**Selecting one of the crystals of space group P3m1 that contain selenium by its elastic constant C33**

We search 10 crystals of space group P3m1 that contain selenium for an elastic constant C33 of 82 GPa within 5 GPa. The elastic constant C33 of each candidate is calculated separately with MACE-MPA-0 in MACE 0.3.16.

For each candidate, the volume per atom has been calculated before. These values are summarised in the table that follows.

\begin{tabular}{lr}
\hline
candidate & volume per atom (Å³) \\
\hline
MnCoTeSe & 18.654 \\
InAuSe2 & 30.044 \\
Mg3Cd5SeS7 & 25.578 \\
Mg5PbSe6 & 29.096 \\
CaZnTeSe & 33.233 \\
LiYSeO & 19.246 \\
LaGdSeO2 & 19.606 \\
Cd6TeSe3S2 & 29.934 \\
CaBeSeS & 23.962 \\
CaHgSeO & 24.379 \\
\hline
\end{tabular}

Earlier results for crystals of space group P3m1 that contain selenium show that those with a larger volume per atom mostly have a lower elastic constant C33. This guides the choice among the candidates.

The search starts with CaZnTeSe, which gives 55 GPa.

Since the value is too low, InAuSe2 is taken next for its smaller volume per atom of 30.044 Å³. The result is 28 GPa.

The value for InAuSe2 went the wrong way. This shows that the volume per atom is not the only factor. Since the value is too low, Mg3Cd5SeS7 is taken next for its smaller volume per atom of 25.578 Å³. The result is 82 GPa.

The result agrees with the target of 82 GPa within the tolerance. This crystal is the one looked for.